## Which pressure gives MgSiAs2 (I-42d) the minimum direct gap we want?

At which pressure does the minimum direct gap of MgSiAs2 (I-42d) reach 1.461 eV, within 0.004 eV? I answer this with r2SCAN+D3(BJ)-ATM calculations in the unnamed code. Keep in mind that the calculations cover just 0, 0.5, 1 and 2 GPa. Values in between were not computed.

My first run, at 0 GPa, gives 1.492 eV. Too high on the first run, at a setting that cannot be pushed further: so the remaining candidates all lie on one side. The next run uses 0.5 GPa and gives 1.470 eV. Still not far enough, although the direction is right. The run at 2 GPa gives 1.402 eV. 0.5 GPa and 2 GPa enclose the target, so 1 GPa comes next. It gives 1.448 eV. I have to stop without a setting that fits. 0.5 GPa and 1 GPa sit next to each other and bracket 1.461 eV, but each result is outside the tolerance. Of the two, 0.5 GPa comes closest at 1.470 eV. On a straight line between them, the target would be met at about 0.70 GPa.